## Choice of thickness of a film with (101) faces for a target minimum direct gap of Li2PdH4 (I4/mmm)

The minimum direct gap of Li2PdH4 (I4/mmm) should reach 3.42 eV, within 0.05 eV. The thickness of a film with (101) faces needed for this is found by HSE06 calculations in VASP. The underlying structures come from a prior relaxation with PBE. Runs can be made at 3.7, 7.4, 11 and 14.7 Å and at no other settings.

The run at 14.7 Å comes first and gives 3.03 eV.

With the value of the first run too low at the extreme setting, the search can proceed in one direction only. It continues with 7.4 Å, giving 3.41 eV.

The result is within tolerance, which ends the search after two runs.